This section searches 9 crystals that contain gallium for one with an entropy at 298 K of 33 J/(K·mol of atoms), to within 1 J/(K·mol of atoms). Candidates are calculated one at a time with PBEsol in VASP.

The following table collects the mean nearest-neighbour distance of every candidate, taken from earlier calculations.

| candidate | structure | mean nearest-neighbour distance (Å) |
|---|---|---|
| GaP | P4_2/mnm | 2.337 |
| Li2GaInTe4 | I-4 | 2.672 |
| Ga3P2N | P3m1 | 2.153 |
| GaAgO2 | P6_3/mmc | 2.018 |
| Ga3AlAs4 | R3m | 2.452 |
| Ga3AlN4 | Cm | 1.919 |
| GaB3As4 | P-43m | 2.150 |
| Ga2AsP | I-42d | 2.381 |
| Al2GaAs3 | P3m1 | 2.456 |

The choice was guided by a trend seen in earlier results for crystals that contain gallium, namely that a larger mean nearest-neighbour distance mostly comes with a higher entropy at 298 K.

The first calculation is made for GaP and gives 27 J/(K·mol of atoms). The value falls short of the target, and the search therefore moves to a larger mean nearest-neighbour distance. For Al2GaAs3, with a mean nearest-neighbour distance of 2.456 Å, the result is 30 J/(K·mol of atoms). With the result too low, Li2GaInTe4 is chosen next for its larger mean nearest-neighbour distance of 2.672 Å. It gives 40 J/(K·mol of atoms). Within the three runs that were made, no crystal reached the target. The remaining window for the mean nearest-neighbour distance, bounded by 2.456 Å below and 2.672 Å above, follows from the results and from the rule that directed the search, and none of the untried candidates lies inside it. The nearest value obtained was that of Al2GaAs3, 30 J/(K·mol of atoms).